Using vdW-DF-cx in SIESTA, we search for the strain along [0001] under uniaxial stress at which the uniaxial stress of BaGa2H2 (P-3m1) equals 1.8 GPa to within 0.2 GPa. The calculations, however, can be carried out only at -3, -1.5, +1.5 and +3 %, so any answer has to come from among these settings.

Starting at -1.5 %, we obtain -0.8 GPa. So far the result is too low. Physics tells us that more stretching needs more tensile stress, and following that hint we move to +1.5 %, where the value comes out at 0.9 GPa.

A straight line through the last two runs reaches the target at about +3.1 %. The nearest available setting is +3 %, which gives 1.7 GPa. The result therefore lies close enough to the target of 1.8 GPa, and we stop after three runs.